Our goal is a crystal with a band gap of 2.690 eV, within 0.100 eV, chosen from 10 crystals that contain magnesium. The calculations use HSE06@PBE in GPAW 26.7.0, and we run them for one candidate at a time. The crystal structures used here were relaxed beforehand with a different method, PBEsol. The table below lists the mean atomic mass of each candidate, which is already known:

| candidate | structure | mean atomic mass (u) |
|---|---|---|
| MgSnAs2 | I-42d | 73.21 |
| Mg4SiSnO8 | P3m1 | 26.57 |
| Mg3Zn3TeSe5 | P31m | 65.96 |
| Mg2AsCl | P3m1 | 39.75 |
| Mg4ZnSnO6 | P2/m | 31.44 |
| MgZnO2 | P-4m2 | 30.42 |
| MgZn2In2O6 | R3m | 43.70 |
| BaMgC2O6 | R-3m | 28.17 |
| MgZn2S3 | P3m1 | 41.87 |
| MgTaNbO6 | P-42_1m | 43.79 |

Let us use what is already known about crystals that contain magnesium. For these crystals, earlier results show that a higher mean atomic mass mostly comes with a smaller band gap, and this helps us decide which candidate to try.

We begin the search with BaMgC2O6. The result is 6.153 eV. The result is above the target. Moving to a higher mean atomic mass leads to Mg3Zn3TeSe5, whose mean atomic mass is 65.96 u. The calculation gives 2.673 eV. We can stop here: this crystal meets the target of 2.690 eV.